Calculations with PET-OMAD-S in UPET search 11 crystals that contain silver for a Debye temperature of 232.6 K, within 6.0 K, one candidate at a time.

For each candidate, earlier calculations already provide the volume per atom. The following table summarises these values.

| candidate | volume per atom (Å³) |
|---|---|
| Mg4Ag4BiSb3 (P-43m) | 23.0 |
| Sc3AgIr2 (P-3m1) | 17.0 |
| NaAgS (Cmcm) | 20.6 |
| CuAg3I4 (P-43m) | 31.8 |
| Ag3PtSn4 (P2/m) | 21.8 |
| Ag4Au (R-3m) | 16.7 |
| K4Ag2AsP (Amm2) | 28.1 |
| In3Ag3Te5Se (Cm) | 25.4 |
| Al2Cu5Ag (R-3m) | 12.7 |
| CaAg3 (Cu3Au type) | 19.6 |
| AlAgS2 (I-42d) | 20.7 |

Earlier results for crystals that contain silver show that those with a larger volume per atom mostly have a lower Debye temperature, and this guides the choice of the next candidate.

The first candidate is CaAg3, and its Debye temperature is 127.7 K. The result falls short of the target. We turn to a crystal with a smaller volume per atom, Al2Cu5Ag with 12.7 Å³, and obtain 273.4 K. From the last two results, a linear estimate places the target at a volume per atom of about 14.6 Å³. We choose Ag4Au, whose volume per atom of 16.7 Å³ is nearest, and obtain 231.6 K. This matches the target of 232.6 K, and the search stops after three runs.